I have 11 crystals that contain aluminium to choose from and want one with a Young's modulus of 86 GPa, within 8 GPa. The Young's modulus is calculated with PET-OMAD-S in UPET 0.3.1, candidate by candidate. For each candidate, the formation energy is known from earlier calculations and is given here.

| candidate | structure | formation energy (eV/atom) |
|---|---|---|
| Al2AsP | P4/mmm | -0.2800 |
| Al2Cu4Pt | R3m | -0.0590 |
| AlGa5N6 | P3m1 | -0.7557 |
| AlGa3P4 | P3m1 | -0.4373 |
| Hf5NbAl2C4 | P3m1 | -0.8075 |
| Y3Al3In2N8 | Cm | -0.9932 |
| AlIn4P5 | Cm | -0.2700 |
| AlIn2Sb3 | P3m1 | -0.0767 |
| Al4RhIr3 | Im-3m | -0.9691 |
| AlGaInN3 | Cc | -0.7002 |
| Sc4AlGaN6 | C2 | -1.5941 |

For crystals that contain aluminium, earlier results suggest that the Young's modulus is mostly lower where the formation energy is higher. I let this guide the search.

1. For AlIn2Sb3, the first crystal I calculate, the result is 61 GPa.
2. The value falls short of the target, so I move to AlIn4P5, whose formation energy of -0.2700 eV/atom is lower. The calculation gives 84 GPa.

This crystal meets the requirement, so no further candidates need to be checked.